## A search over the strain along [1-100] under uniaxial stress for a wanted volume per atom of CaCdPb (P-62m)

For CaCdPb (P-62m), the strain along [1-100] under uniaxial stress is to be found at which the volume per atom comes to 26.87 Å³ ± 0.02 Å³. Each setting is calculated with PBEsol in SIESTA. We can perform runs at -1, 0, +1 and +2 %, but at no other settings.

At 0 %, the starting point, the calculation gives 26.67 Å³.
Because stretching a crystal usually gives it more volume, a result that is too low tells us which side to search next. The protocol takes +2 % and obtains 26.87 Å³.
The deviation from the target is now within the tolerance. The search therefore ends after two runs.